The task is to bring the maximum zone-centre phonon frequency without LO shift of ZnPbP2 (I-42d) to 329.2 cm⁻¹, within 1.0 cm⁻¹, by changing the biaxial strain in the (001) plane. Each run is a PET-OMat-S+D3(BJ) calculation in UPET 0.3.1. The choice is limited to 0, +1, +2 and +3 %. A run at a setting in between is not possible.

The first run, at 0 %, gives 343.8 cm⁻¹. The first setting lies at the end of the range. Its value is too high. So the search continues on the one side that is left, with +2 %. This gives 332.9 cm⁻¹. Fit a straight line to the last two points. It predicts the target at about +2.7 %. So we try +3 %, which gives 326.8 cm⁻¹. So none of the available settings works. The results for the neighbours +2 % and +3 % enclose 329.2 cm⁻¹, yet both lie outside the tolerance. The nearer one is +3 %, with 326.8 cm⁻¹. A straight line through both results reaches 329.2 cm⁻¹ near +2.6 %.